At which pressure does the density of Ga3InO6 (Cm) reach 5.981 g/cm³, within 0.010 g/cm³? This is determined here through PBE calculations in Quantum ESPRESSO. Only the settings 0, 2.5, 5 and 7.5 GPa are accessible to the calculations.

At 0 GPa, the initial calculation yields 5.878 g/cm³. At this stage the result is too low. It is known that pressure raises the density. The search therefore moves to 5 GPa, where the value is 6.079 g/cm³. From the last two runs, a linear estimate puts the target at approximately 2.6 GPa. The nearest setting that can be used is 2.5 GPa, which gives 5.981 g/cm³. This lies within the tolerance, and the search ends here.